Sought among 13 films that contain antimony: an ionisation energy of 5.4 eV, within 0.1 eV. Candidates are calculated one at a time with PBE in GPAW.

Below are the band gaps of all candidates, as calculated earlier.

```
candidate          crystal structure                     film  band gap (eV)
Ga5Bi2Sb3(110)                     –  11 Å, Bi at the surface            0.3
AlGa3SbAs3(11-20)               P3m1                    4.1 Å            1.7
GaIn2Sb2As(010)                   Cm                    4.5 Å            1.2
Ga3Sb2As(010)                   Imm2                    6.4 Å            0.2
AlInSbP(11-20)                  P3m1                    6.5 Å            0.8
BiSb3Te4Se2(010)                  Cm                    4.2 Å            1.6
AlInSbN(11-20)                   R3m                    3.9 Å            1.4
Ga2InSbAs2(11-20)               P3m1                    8.6 Å            0.8
Sn2Sb2Se5(010)                    Cm                   11.8 Å            0.9
BaHfBiSb(11-20)                  R3m                    4.4 Å            0.8
Al2GaSb3(11-20)                 P3m1                    4.4 Å            1.3
Ga5SbAs4(010)                     Cm                    4.1 Å            1.4
In2SbP(11-20)                    R3m                    4.4 Å            1.5
```

Previous results for films that contain antimony mostly pair a larger band gap with a higher ionisation energy, and candidates are chosen accordingly.

1. First candidate: Sn2Sb2Se5(010), 4.7 eV.
2. Below the target, so a larger band gap is tried next. AlGa3SbAs3(11-20), at 1.7 eV, gives 5.4 eV.

Match found after two runs: this crystal meets 5.4 eV within tolerance.